The task is to find the pressure giving Ga2SeS (P-6m2) a minimum direct gap of 1.121 eV, to within 0.010 eV. Runs are done with PBE+D3(BJ) in GPAW 26.7.0. Runs are possible only at 0, 1, 2 and 3 GPa.

The first run, at 1 GPa, gives 1.058 eV. The value is too low, but a single run cannot tell which way to move. At 2 GPa we get 1.097 eV.

A linear estimate from the last two runs puts the target near 2.6 GPa. We run at 3 GPa, the closest available setting, and get 1.149 eV. Neither 2 GPa nor 3 GPa, adjacent among the available settings, comes within tolerance of the target, although 1.121 eV lies between their results. The nearer one is 2 GPa (1.097 eV). Interpolating linearly, the target would be reached at about 2.5 GPa.